The mean nearest-neighbour distance of crystals that contain gallium and the selection of a candidate

This section seeks, among 10 crystals that contain gallium, one whose mean nearest-neighbour distance is 2.7180 Å within 0.0200 Å. Each candidate is calculated in turn with SevenNet-0 in SevenNet 0.13.0. The mean atomic mass is already known for every candidate and is listed below.

```
candidate           mean atomic mass (u)
Al4GaB3As8 (Cm)                    50.59
Ga4As3P (P3m1)                     66.83
Ga4N3F3 (Cm)                       37.79
Y3Ga2Ir2Sb2 (C2/m)                114.90
AlGaInSb3 (I4mm)                   96.13
Ga7Sb2P5 (R3m)                     63.32
LiGa2AgS4 (I-42m)                  47.81
Ga2AsP (R3m)                       61.34
Ga2AuPb2 (Aea2)                   150.16
SrGa2 (P6/mmm)                     75.69
```

Within crystals that contain gallium, earlier results show that the mean nearest-neighbour distance is mostly larger where the mean atomic mass is higher. This tendency guides the selection.

With LiGa2AgS4 as the first candidate, the result is 2.3660 Å.

The result is too low, so the next candidate should have a higher mean atomic mass: AlGaInSb3, at 96.13 u, which gives 2.7228 Å.

AlGaInSb3 meets the target with 2.7228 Å, after two runs.